We search 11 crystals of space group P2_1 for a crystal with a mean nearest-neighbour distance of 2.5881 Å, accepting deviations up to 0.0100 Å. Each candidate is calculated separately with PBEsol in SIESTA 5.4.2. The candidates are listed below together with their mean atomic mass, which is known beforehand.

| candidate | mean atomic mass (u) |
|---|---|
| InCo2As | 76.90 |
| GaRu2P | 75.71 |
| InNiCuSb | 89.70 |
| YTaO4 | 55.64 |
| CrMoSi2 | 51.03 |
| Zr2HfTiSi4 | 65.14 |
| InCo2Sb | 88.61 |
| CoPdSi2 | 55.38 |
| Si3Ge3Sn2 | 67.45 |
| InCo2P | 65.91 |
| GaFe2P | 53.10 |

For crystals of space group P2_1, earlier results indicate that a higher mean atomic mass mostly comes with a larger mean nearest-neighbour distance, so the next candidate is picked accordingly.

We begin with YTaO4, and the calculation gives 2.0366 Å.

Because the last result is too low, we move to InNiCuSb, whose mean atomic mass of 89.70 u is higher. The calculation yields 2.5818 Å.

That agrees with the target of 2.5881 Å closely enough, so this is the crystal in question, and the search stops.